### Finding the biaxial strain in the (0001) plane at which Ti5Si3C (P6_3/mcm) reaches a target density

The density of Ti5Si3C (P6_3/mcm) should come to 4.522 g/cm³, within 0.005 g/cm³. Calculations in VASP with PBEsol show at which biaxial strain in the (0001) plane this happens. Runs are possible only at 0, +0.5, +1 and +1.5 %.

A run at 0 % opens the search with 4.591 g/cm³.

With the value too high, the search turns to +0.5 %, because stretching a crystal usually lowers its density. The run gives 4.558 g/cm³.

A linear estimate places the target at about +1.05 %. Since +1 % is the nearest available setting, the next run uses it and gives 4.524 g/cm³.

With this result inside the tolerance, the search ends. It takes three runs in all.